### Protocol: the pressure needed for a target volume per atom of Al2GaInN4 (P-6m2)

The question is at which pressure the volume per atom of Al2GaInN4 (P-6m2) reaches 11.461 Å³, within 0.020 Å³. I answer it with r2SCAN calculations in VASP. My calculations are restricted to the settings 0, 2, 4, 6 and 8 GPa, so I cannot evaluate any value in between.

The first run, at 0 GPa, gives 11.595 Å³.

So far the value is too high. It is known that pressure lowers the volume per atom. I therefore choose 4 GPa as the next setting and obtain 11.342 Å³.

A straight line through the last two runs reaches the target at about 2.1 GPa. The nearest available setting is 2 GPa, which gives 11.463 Å³.

With 11.463 Å³ at 2 GPa, the target of 11.461 Å³ is met. I needed three runs.

The following table records each of the runs above, in the order in which they were made.

| pressure (GPa) | volume per atom (Å³) |
|---|---|
| 0 | 11.595 |
| 4 | 11.342 |
| 2 | 11.463 |